For ZrS2 (CdI2 type), the share of S replaced by Se giving a band gap of 1.015 eV, within 0.040 eV, was sought. The runs used HSE06+D3 in VASP 6.6.1. Runs were available for 0, 16.7, 50, 83.3 and 100 %, and only for these.

The run at 50 % came first and yielded 1.377 eV.

The first value exceeded the target, and a second run at 16.7 % was needed to find the direction. It gave 1.678 eV.

A straight line through the last two runs reached the target at about 90 %. The nearest available setting was 83.3 %, which gave 1.134 eV.

From the last two runs, a linear estimate placed the target near 98 %. Since 100 % was the closest available setting, it was used, giving 1.010 eV.

With this the target of 1.015 eV was met within the tolerance, and the search stopped.